# Which biaxial strain in the (001) plane gives Zr3N2O3 (Cmc2_1) the required volume per atom

PBE calculations in VASP 6.6.1 locate the biaxial strain in the (001) plane that gives Zr3N2O3 (Cmc2_1) a volume per atom of 14.32 Å³, within 0.02 Å³. The available runs cover -2.25, -1.5, -0.75 and 0 % and no settings in between.

We start at 0 % and obtain 14.57 Å³. The current result is too high, and stretching a crystal usually gives it more volume. The search therefore tries -0.75 % next and obtains 14.44 Å³. From the last two runs, a linear estimate gives about -1.44 %. The closest setting is -1.5 %, and it gives 14.31 Å³. This is close enough to 14.32 Å³ to meet the tolerance, so no further runs follow.

The table below lists every run described above, in the order we made them.

| strain (%) | volume per atom (Å³) |
|---|---|
| 0 | 14.57 |
| -0.75 | 14.44 |
| -1.5 | 14.31 |